The question here is at which biaxial strain in the (010) plane the volume per atom of TiSi (Cmmm) comes within 0.006 Å³ of 14.202 Å³. I answered it with PBEsol calculations in Quantum ESPRESSO. I can only run the calculation at the following settings: -1.6, -0.8, 0, +0.8 and +1.6 %.

My first run was at 0 %, and the result is 14.109 Å³. So far the value is too low. Since stretching a crystal usually gives it more volume, I moved to +1.6 %, which gives 14.216 Å³. Since the target falls between the results at 0 % and +1.6 %, the next run was at +0.8 %, between the two. The result is 14.185 Å³. Between the adjacent settings +0.8 % and +1.6 %, the results bracket 14.202 Å³, but both miss it by more than the tolerance. The closest is +1.6 %, which gives 14.216 Å³. Interpolating linearly, I would expect 14.202 Å³ at about +1.24 %.